### A search among crystals that contain niobium for a given density of states near the Fermi level

A density of states near the Fermi level of 0.866 states/eV per atom, within 0.030 states/eV per atom, is to be found among 10 crystals that contain niobium. Calculations with PBEsol in the unnamed code are carried out for one candidate at a time. The table below lists the known mean atomic mass of each candidate.

\begin{tabular}{lrr}
\hline
candidate & structure & mean atomic mass (u) \\
\hline
NbRe & Cmme & 139.56 \\
NbPt8 & I4/mmm & 183.73 \\
NbMo2 & CdI2 type & 94.94 \\
NbPd3 & I4/mmm & 103.04 \\
Ta2Nb3CN4 & Amm2 & 70.87 \\
NbPtRu2 & P4/mmm & 122.53 \\
Nb4VC2N3 & P-6m2 & 48.86 \\
Ti2NbCr2N5 & R3m & 36.27 \\
NbRu & WC type & 96.99 \\
NbCoCu & Imma & 71.80 \\
\hline
\end{tabular}

The choice is guided by a trend seen in earlier results for crystals that contain niobium: among them, a higher mean atomic mass mostly goes with a higher density of states near the Fermi level.

1. A value of 0.328 states/eV per atom results for Ta2Nb3CN4, the first candidate.
2. A crystal with a higher mean atomic mass is needed because the last value is too low. The choice falls on NbRe (mean atomic mass 139.56 u), which gives 0.806 states/eV per atom.
3. Since the value falls short of the target, a candidate with a higher mean atomic mass is chosen, namely NbPt8 (183.73 u). The calculation yields 0.867 states/eV per atom.

This crystal is therefore the one that was sought, and the search ends.